**Searching over biaxial strain in the (001) plane for a target strain normal to the plane in Mg2SiO4 (spinel)**

I looked for the biaxial strain in the (001) plane at which Mg2SiO4 (spinel) has a strain normal to the plane of 1.18 %, allowing 0.10 % either way, and used PBEsol in VASP for every run. The available settings are -1.6, -0.8, +0.8 and +1.6 %. No runs are possible between or beyond these values.

My first run was at +0.8 %. It gave -0.55 %. The value so far is too low. Since a crystal that is stretched in a plane usually gets thinner across it, I moved to -0.8 %, which gave 0.56 %.

The last two runs put the target at about -1.69 % on a straight line. At -1.6 %, the nearest available setting, I got 1.13 %. The value of 1.13 % at -1.6 % is close enough to 1.18 %. In total I needed three runs.